# Dependence of the mean nearest-neighbour distance of TaWO4 (Cmmm) on thickness of a film with (100) faces

At which thickness of a film with (100) faces does the mean nearest-neighbour distance of TaWO4 (Cmmm) reach 1.9700 Å, within 0.0009 Å? PBEsol calculations in VASP are used to find out. Runs are available only at 3.5, 7, 10.5 and 14 Å.

Run 1 at 7 Å: 1.9575 Å.

Since the result lies below the target and the direction of change is not yet known, a second run follows at 14 Å: 1.9735 Å.

Between 7 Å and 14 Å lies the target, so 10.5 Å is run and gives 1.9699 Å.

The search is complete after three runs, since this value is within the tolerance.

The table below lists all runs described above in the order in which they were made.

| thickness (Å) | mean nearest-neighbour distance (Å) |
|---|---|
| 7 | 1.9575 |
| 14 | 1.9735 |
| 10.5 | 1.9699 |